Finding a crystal with a wanted density of states near the Fermi level among elemental crystals

This search goes through 14 elemental crystals to find one with a density of states near the Fermi level of 2.674 states/eV per atom, within 0.050 states/eV per atom. The density of states near the Fermi level is calculated with PBE+D3 in CP2K, one candidate at a time.

From earlier calculations we already know the mean nearest-neighbour distance of each candidate. The table lists them.

```
candidate,structure,mean nearest-neighbour distance (Å)
Cu,fcc,2.531
Mg,R-3m,3.169
In,Cmce,2.893
Lu,hcp,3.340
In,I4/mmm,3.330
Au,fcc,2.895
Ga,Cmce,2.499
Sb,bcc,3.278
Mg,bcc,3.103
Sn,R-3m,3.095
Se,Pbam,2.657
La,bcc,3.630
Sn,I4/mmm,3.349
Zn,R-3m,2.616
```

What do earlier results for elemental crystals tell us? Mostly, a larger mean nearest-neighbour distance goes together with a higher density of states near the Fermi level, and we will let this guide the choice.

First on the list is Zn, which gives a density of states near the Fermi level of 0.257 states/eV per atom. That falls short, so the next candidate is La, with a larger mean nearest-neighbour distance of 3.630 Å. Its result is 2.654 states/eV per atom. Here we have found the crystal we wanted, after two runs.